Biaxial strain in the (110) plane as a means of setting the volume per atom of NiO (rock salt)

We determine the biaxial strain in the (110) plane at which the volume per atom of NiO (rock salt) reaches 9.199 Å³ to within 0.020 Å³, using MACE-MPA-0 calculations in MACE. The settings considered here are limited to -3, -2, -1 and 0 %.

The first calculation, at 0 %, gives 9.590 Å³. The result to date is too high. It is established that stretching a crystal usually gives it more volume, so the search continues with -1 %, for which a value of 9.464 Å³ is obtained. From a linear estimate through the last two points, the target should lie at roughly -3.1 %. At -3 %, the closest available setting, we obtain 9.209 Å³. As this matches 9.199 Å³ within the tolerance, the procedure is complete after three runs.